This search looks for the strain along [1-100] under uniaxial stress at which the maximum zone-centre phonon frequency without LO shift of GaS (R-3m) equals 361.48 cm⁻¹ within 0.60 cm⁻¹. Each run is a PET-MAD-S 1.6+D3(BJ) calculation in UPET. Calculations can be run at -3, -2, -1 and 0 %, but not at values in between or beyond these.

My first run is at −1 % and gives 364.03 cm⁻¹.

Too high so far. I need a second point to see the direction, and the run at −3 % gives 373.94 cm⁻¹.

Since the result moved away from the target, I go the other way, to 0 %, and get 361.48 cm⁻¹.

With that, the target is met and no further runs are needed.